How the biaxial strain in the (001) plane sets the density of K2NaMnF6 (I4/mmm)

The task: find the biaxial strain in the (001) plane at which K2NaMnF6 (I4/mmm) has a density of 2.95 g/cm³, give or take 0.01 g/cm³. Calculations with MACE-MPA-0, run in MACE 0.3.16, will answer it. In this tutorial, the only settings we can run are -2.4, -1.2, 0, +1.2 and +2.4 %.

Starting at 0 %, the result is 2.90 g/cm³. So far the value is too low. Since stretching a crystal usually lowers its density, the next setting should lie on the side this points to, so we try -1.2 %. It gives 2.95 g/cm³. Since this lies within the tolerance, no further runs are needed.